The question addressed was which of 10 zinc vacancies attains a defect formation energy of 2.466 eV, within 0.200 eV. The defect formation energy was calculated successively for single candidates, using r2SCAN with VASP.

From earlier calculations, the following values of outward shift of the neighbours are available for the candidates.

| candidate | crystal structure | defect | mean outward shift of neighbours (Å) |
|---|---|---|---|
| MgZnO2 | R3m | Zn vacancy, cell of 27 atoms | 0.228 |
| ZnSnAs2 | R3m | Zn vacancy, cell of 27 atoms | -0.177 |
| ZnSnO3 | R32 | Zn vacancy, cell of 39 atoms | 0.138 |
| Zn3BeS4 | R3m | Zn vacancy (site 2 of 3), cell of 31 atoms | -0.071 |
| CaZn2P2 | P-3m1 | Zn vacancy, cell of 29 atoms | 0.023 |
| Zn2Ni3O8 | P6_3mc | Zn vacancy (4-fold site), cell of 25 atoms | 0.020 |
| ZnGeP2 | I-42d | Zn vacancy, cell of 31 atoms | -0.125 |
| ZnCd3S4 | P-43m | Zn vacancy, cell of 31 atoms | 0.000 |
| SrZn2P2 | P-3m1 | Zn vacancy, cell of 29 atoms | 0.038 |
| MgZn5O6 | P3m1 | Zn vacancy (site 5 of 5), cell of 35 atoms | 0.290 |

In earlier results for zinc vacancies, candidates with a larger outward shift of the neighbours mostly showed a higher defect formation energy as well. The search is directed accordingly.

1. The calculations began with the Zn vacancy in MgZnO2, whose defect formation energy came out as 6.423 eV.
2. The value exceeds the target. Accordingly, the Zn vacancy in ZnGeP2, whose outward shift of the neighbours is smaller at -0.125 Å, was calculated next and yielded 3.378 eV.
3. A result above the target was obtained, so the Zn vacancy in ZnSnAs2 was selected, having a smaller outward shift of the neighbours of -0.177 Å. The calculation gave 2.470 eV.

This crystal meets the tolerance and is recorded as the result of the search, which required three runs.